Tuning the mean nearest-neighbour distance of MoSeS (single layer) through the share of S replaced by Te

To see where the mean nearest-neighbour distance of MoSeS (single layer) comes to 2.59 Å within 0.01 Å, I varied the share of S replaced by Te and calculated each case with Stillinger-Weber in LAMMPS 22 Jul 2025. Any run I do has to be at one of 0, 25, 50, 75 and 100 %, as no other settings are possible.

At 75 %, the first result was 2.54 Å.

This was too low. To see which way the value moves, I ran 50 % as well and got 2.51 Å.

That moved away from the target. I switched to 100 %, on the other side, and got 2.59 Å.

This is close enough to 2.59 Å, and the search ended with that run.